Which of the crystals that contain oxygen comes closest to a target mean nearest-neighbour distance?

We look for a crystal with a mean nearest-neighbour distance of 2.0197 Å, give or take 0.0200 Å, among 13 crystals that contain oxygen. The calculations use PBE in VASP 6.6.1 and are done for one candidate at a time.

The table below lists the candidates with their mean atomic mass, which is already known.

| candidate | mean atomic mass (u) |
|---|---|
| Mg2CuO3 (Immm) | 26.69 |
| HfSiO4 (C222_1) | 45.10 |
| BaCd3O4 (Pm-3m) | 67.32 |
| NaLiCuW2O8 (P1) | 45.32 |
| Si2SnCO8 (Pmmm) | 26.24 |
| HfSi2SnO8 (Cmmm) | 40.11 |
| InAgSeO (I2_12_12_1) | 79.42 |
| La3LuO6 (Pm) | 68.77 |
| ZrV3O8 (P-4m2) | 31.00 |
| BaSrSnPbO6 (P3m1) | 64.69 |
| CoPO3 (P4mm) | 27.58 |
| ZrTaNbO6 (P3m1) | 51.23 |
| Ta3VO8 (Cmmm) | 60.15 |

Among crystals that contain oxygen, a higher mean atomic mass mostly goes with a larger mean nearest-neighbour distance, according to earlier results. This helps us choose the next candidate.

A calculation for InAgSeO comes first and yields 2.3246 Å. This is too high, so we turn to a crystal with a lower mean atomic mass: Ta3VO8, with 60.15 u. It gives 2.0162 Å. The result fits the target of 2.0197 Å, so this is the crystal we wanted. In all, the search took two runs.